The aim is to find the pressure at which BaSnO3 (cubic perovskite) has a minimum optical phonon frequency of 146.0 cm⁻¹, to within 2.0 cm⁻¹. Each trial setting is calculated with PBEsol using Quantum ESPRESSO 7.5. Runs are available at 0, 5, 10 and 20 GPa and at no other settings.

A first calculation at 0 GPa returns 125.0 cm⁻¹.

With the starting setting at the edge of what is available and its result below the target, the search can only proceed in one direction. It moves to 5 GPa, where the calculation returns 135.8 cm⁻¹.

A straight line through the last two runs reaches the target at about 9.7 GPa. The nearest available setting is 10 GPa, which gives 144.6 cm⁻¹.

That is within the tolerance, and the search stops here, after three runs in total.